**Searching crystals that contain indium for a given minimum direct gap**

I look among 12 crystals that contain indium for one with a minimum direct gap of 3.0 eV, within 0.1 eV. Each candidate is calculated separately with LDA in VASP 6.6.1. The crystal structures come from an earlier relaxation with PBEsol.

The following table gives the known mean atomic mass of every candidate.

| candidate | structure | mean atomic mass (u) |
|---|---|---|
| KInSe2 | I-42d | 78.0 |
| Al3InAs3P | Pm | 56.4 |
| AlGaIn2O6 | R3 | 42.2 |
| AlInBAs3 | Imm2 | 62.9 |
| NaInSe2 | R-3m | 73.9 |
| Ca2In2O5 | Ima2 | 43.3 |
| AlInCu2O4 | P-3m1 | 41.6 |
| Al2In3Sb5 | Imm2 | 100.7 |
| AlInP2 | R3m | 50.9 |
| InBr | Cmcm | 97.4 |
| Sc2Al3InN6 | P31m | 30.8 |
| YInN2 | I4_1/amd | 57.9 |

Among crystals that contain indium, earlier results show that a higher mean atomic mass mostly comes with a smaller minimum direct gap. So I use the mean atomic mass to decide which candidate to try.

For InBr, the first candidate, I get a minimum direct gap of 0.9 eV. Too low. The next candidate should have a lower mean atomic mass, so I pick AlInCu2O4 (41.6 u), which gives 1.4 eV. The result is below the target. I therefore choose Sc2Al3InN6, with a lower mean atomic mass of 30.8 u, and get 3.0 eV. This is the crystal I was looking for, so the search ends after three runs.